## Screening crystals that contain chromium for a given formation energy

Target: a formation energy of -1.688 eV/atom, within 0.090 eV/atom. Candidates: 14 crystals that contain chromium. Each is calculated in turn with PBEsol in Quantum ESPRESSO.

Candidates and their known mean atomic mass:

```
candidate	structure	mean atomic mass (u)
CrMoSb4	P2/m	105.83
CrAlFe2	Heusler	47.67
MnCr2Co	P3m1	54.47
CrCo2NiB4	Pm	33.97
CrP4H12ICl2	C2/m	19.29
MgCrO2	R-3m	27.07
CrMoO6	P4cc	30.49
Mn3Zn4Cr	P4/mmm	59.79
CrMoC2	P6_3/mmc	42.99
VCr2O6	Cmmm	27.88
Cr2Al	I4/mmm	43.66
CrW2S6O3	Cmmm	55.00
CaCr2O4	I4_1/amd	29.72
CrAgS2	R3m	56.00
```

For crystals that contain chromium, mean atomic mass and formation energy mostly rise together: a higher mean atomic mass, a higher formation energy. This guides which candidate comes next.

First candidate: CrW2S6O3, with -0.735 eV/atom.

Above the target. A lower mean atomic mass is needed, so CrMoO6 comes next, with 30.49 u. Its result is -1.746 eV/atom.

This crystal meets the target. Done.